The question is at which pressure the density of FeNi3 (Cu3Au type) reaches 8.87 g/cm³, to within 0.01 g/cm³. Calculations with the unnamed code at the r2SCAN level are used to answer it. Calculations are, however, available only at -2, 0, 3 and 5 GPa, so the answer must be drawn from these settings alone.

A first calculation at -2 GPa produces 8.79 g/cm³. 3 GPa is the setting taken next. The reasoning is straightforward: the value is at present too low, and pressure raises the density. At 3 GPa the calculation gives 9.00 g/cm³.

A linear estimate from the last two points places the target near -0.1 GPa, so the next run is at 0 GPa, the closest setting available. It gives 8.87 g/cm³. The result lies within the tolerance, so no further runs are needed.

All the runs discussed in this section are collected below, in order of execution.

```
pressure (GPa)  density (g/cm³)
-2                         8.79
3                          9.00
0                          8.87
```